At what strain along [0001] under uniaxial stress does the volume per atom of Ge3Sn (P6_3mc) come to 25.81 Å³, within 0.03 Å³? The runs below, done with GFN1-xTB in tblite, answer this. Keep in mind that we can run it at -3, -1.5, 0, +1.5 and +3 %, and at no other setting.

The first setting tried was +3 %, and it gave 26.45 Å³.

The value so far is too high. Since stretching a crystal usually gives it more volume, the next setting belongs on the side that corrects this, so I tried 0 %, which gives 26.15 Å³.

A straight line through the last two runs reaches the target at about -3.4 %. The nearest setting available is -3 %, which gave 25.82 Å³.

That meets the target within the tolerance, so there was no need to go further. In all, the search used three runs.

The table below lists every run from the steps above, in the order they were done.

| strain (%) | volume per atom (Å³) |
|---|---|
| 3 | 26.45 |
| 0 | 26.15 |
| -3 | 25.82 |